This exercise looks for a band gap of 2.870 eV, within 0.200 eV, among 12 crystals of three elements. Candidates are run one after the other with HSE06 in VASP. All structures had been relaxed beforehand with PBEsol. Each candidate's mean atomic mass is already available. The table lists it.

```
candidate  structure  mean atomic mass (u)
MgIn2S4       spinel                    55
GaIn4P5         Imm2                    68
HfTiO4         P-4m2                    48
SiCO4          F-43m                    17
Sr2OsH6        Fm-3m                    41
ScBiO3          P4mm                    60
TaAlO4          P2/c                    45
Rb4ZrSe4       P-43m                    83
BaTiO3          P4mm                    47
YAl3O6            R3                    27
La2Hf2O7       Fd-3m                    68
Ga3Sb2As       I-4m2                    88
```

Within crystals of three elements, earlier results show that the band gap is mostly smaller when the mean atomic mass is higher. Candidates are chosen with this in mind.

1. The search begins with SiCO4, which gives 7.560 eV.
2. The value is too high. GaIn4P5, with a higher mean atomic mass of 68 u, comes next and gives 1.643 eV.
3. A straight line through the last two results puts the target at a mean atomic mass of about 57 u. Of those left, MgIn2S4 comes nearest (55 u), and it gives 2.793 eV.

With this result the target of 2.870 eV is met, and the search among the crystals is complete.